# Matching a target net spin moment per atom among crystals of space group P6_3/mmc that contain tin

Candidates from a set of 9 crystals of space group P6_3/mmc that contain tin are calculated one at a time with PBE+U in VASP, until one shows a net spin moment per atom of 2.435 μB within 0.100 μB.

We collect the volume per atom of the candidates, taken from earlier calculations, in the following table.

```
candidate     volume per atom (Å³)
Eu2SnBi3                      34.5
Na4GdSn6                      28.9
EuCu5Sn                       16.6
EuPt4Sn4                      22.6
Gd10CoSn3                     29.6
KNa3EuSn6                     31.6
Rb2CrSn3O9                    15.5
Cs2MnSn3O9                    15.8
Eu4Mg3Ga2Sn3                  28.0
```

Among crystals of space group P6_3/mmc that contain tin, a larger volume per atom mostly goes with a larger net spin moment per atom in earlier results. We use this trend to choose the next candidate.

1. The first candidate, Cs2MnSn3O9, gives 0.000 μB.
2. To bring the value up, we select Eu4Mg3Ga2Sn3, whose volume per atom of 28.0 Å³ is larger, and obtain 2.453 μB.

This crystal is the one sought, and the search ends.